At which strain along [111] under uniaxial stress does the volume per atom of ZnNiSb (half-Heusler) reach 16.748 Å³, within 0.004 Å³? I answer this question with PBEsol calculations in GPAW. I can only run the calculation at the following settings: 0, +0.5, +1 and +1.5 %.

I start with a run at 0 % and obtain 16.665 Å³. My result is too low at this point. Since stretching a crystal usually gives it more volume, the next setting should be +0.5 %. It gives 16.692 Å³.

A linear estimate based on the last two runs gives about +1.54 %. Since +1.5 % is the nearest setting available, I run it and find 16.747 Å³. This result lies within the tolerance of the target value, so no further run is needed.